We have 9 sheets that contain copper. We look for one with an ionisation energy of 5.42 eV, within 0.03 eV. Each candidate is calculated separately with PBEsol, using GPAW.

The table lists the mean nearest-neighbour distance for each candidate. These values come from earlier calculations.

| candidate | mean nearest-neighbour distance (Å) |
|---|---|
| CuCl | 2.35 |
| CuBr | 2.45 |
| CuTe2I | 2.54 |
| CuTe2Br | 2.47 |
| CuSbBr4 | 2.70 |
| Cu2WS4 | 2.25 |
| CuBiCl4 | 2.59 |
| AlCuTe2 | 2.65 |
| CuI | 2.58 |

Earlier results for sheets that contain copper show that those with a larger mean nearest-neighbour distance mostly have a lower ionisation energy. We use this to choose the next candidate.

For CuTe2I, the first candidate, we get 5.13 eV. Too low. We move to a smaller mean nearest-neighbour distance and choose CuBr (2.45 Å). This gives 5.22 eV. Fit a straight line to the last two results. The target then lies at a mean nearest-neighbour distance of roughly 2.25 Å. So we take Cu2WS4, whose mean nearest-neighbour distance is 2.25 Å. It gives 5.69 eV. By a linear estimate, the target needs a mean nearest-neighbour distance of about 2.36 Å. The nearest crystal left is CuCl, with 2.35 Å. Its value is 5.42 eV. This is the crystal sought. We found it after four runs.